**Search over biaxial strain in the (001) plane for the wanted in-plane stress of BaSrTi2O6 (P4/mmm)**

The question for BaSrTi2O6 (P4/mmm) is at which biaxial strain in the (001) plane its in-plane stress reaches 6.20 GPa, within 0.70 GPa. We are answering it with PET-OMat-S calculations in UPET. We can carry out the calculations at -2, -1, +1 and +2 %, and at no other settings.

At +1 %, the starting point, the result is 3.07 GPa.

Our current value is too low, and more stretching needs more tensile stress. That tells us which side to search, so the next setting was +2 %, giving 5.83 GPa.

That result falls inside the tolerance, which completes the search.